## Selecting from crystals that contain bismuth by band gap

Calculations with PBEsol in Quantum ESPRESSO, done for one candidate at a time, are used to find which of 14 crystals that contain bismuth has a band gap of 0.588 eV, within 0.100 eV. The table below lists the volume per atom of each candidate, taken from earlier calculations.

```
candidate           structure  volume per atom (Å³)
InNi3AuBi                P3m1                15.338
BaNaSnBiO6              F-43m                14.267
Sn2Bi2Te4Se                Cm                32.813
Bi2SO2                  P-3m1                18.243
KCaZrBiO6               F-43m                14.078
NaTi2BiO6                P4mm                12.158
TaVBi2O8                 P2/c                14.898
AlTlBi2                P4/mmm                27.278
Sr3BiN                  Pm-3m                27.637
WBi2O6                   Aea2                13.715
LaScAlBiO6                 Pm                13.111
BaBiO3       cubic perovskite                16.613
AgBiSCl2                 Cmcm                23.265
KTi2BiO6                I-42m                11.624
```

In earlier results for crystals that contain bismuth, those with a larger volume per atom were mostly the ones with a smaller band gap. This is used to pick the next candidate.

First comes KCaZrBiO6, whose band gap comes out as 1.535 eV.

Too high. Moving to a larger volume per atom, the next choice is AgBiSCl2 (23.265 Å³), which yields 1.029 eV.

A straight line through the last two results puts the target at a volume per atom of about 31.272 Å³. Of the candidates left, Sn2Bi2Te4Se comes nearest (32.813 Å³), and it gives 0.000 eV.

Next is AlTlBi2, with a volume per atom of 27.278 Å³, closest among the remaining candidates to the estimate of 27.357 Å³ from a straight line through the last two results. It gives 0.000 eV.

For a target of 0.588 eV, the expected volume per atom range is 23.265 Å³ to 27.278 Å³, given the results so far and the rule that steered the search. Among the candidates not yet tried, none lies in it. The closest computed value is 1.029 eV, belonging to AgBiSCl2.